This section determines the biaxial strain in the plane normal to [001] at which the shortest interatomic distance of ZnSiP2 (chalcopyrite) reaches 2.247 Å, within 0.001 Å, using LDA calculations in the unnamed plane-wave code. Calculations are available only at the settings 0, +0.75, +1.5, +2.25 and +3 %.

The search begins at 0 %, where the result is 2.242 Å.

The value obtained so far is too low. Since stretching a crystal usually moves its atoms apart, the next run uses +1.5 %, which gives 2.250 Å.

By a linear estimate through the last two points, the target lies at about +0.94 %. The next run therefore uses +0.75 % and gives 2.246 Å.

This meets the target: at +0.75 %, the value is 2.246 Å. The search took three runs.